Picking one of the crystals that contain indium by its formation energy

Among 13 crystals that contain indium, which one comes to a formation energy of -0.63 eV/atom, within 0.05 eV/atom? To find out, PBEsol calculations are run in VASP, one crystal at a time.

Earlier calculations give the following values of mean nearest-neighbour distance for the candidates.

\begin{tabular}{lrr}
\hline
candidate & structure & mean nearest-neighbour distance (Å) \\
\hline
ScInN2 & Pmmm & 2.25 \\
In5Ni4Cu & P4/m & 2.67 \\
Nb6InSi & Pm-3 & 2.58 \\
GaInCd3O6 & R3m & 2.14 \\
Al4In2SbAs3P2 & Cm & 2.45 \\
Y2GaInN4 & R3m & 2.31 \\
LiInSn2O6 & R3 & 2.06 \\
Ga5InSb5N & Pmm2 & 2.53 \\
Al3GaIn4N8 & P3m1 & 1.97 \\
ScInN2 & P2/m & 2.26 \\
ScInAu2S4 & P222\_1 & 2.39 \\
InNiAg2Au & R3m & 2.71 \\
In3Ni6CuAu2 & Pmm2 & 2.49 \\
\hline
\end{tabular}

The choice is guided by a trend seen earlier for crystals that contain indium. Those with a larger mean nearest-neighbour distance mostly show a higher formation energy. The first candidate is ScInN2 (Pmmm), with a formation energy of -0.95 eV/atom. Below the target. Next is ScInAu2S4, with a mean nearest-neighbour distance of 2.39 Å, which is larger. The calculation gives -0.63 eV/atom. So this crystal meets the target -0.63 eV/atom, and no further candidates need to be checked.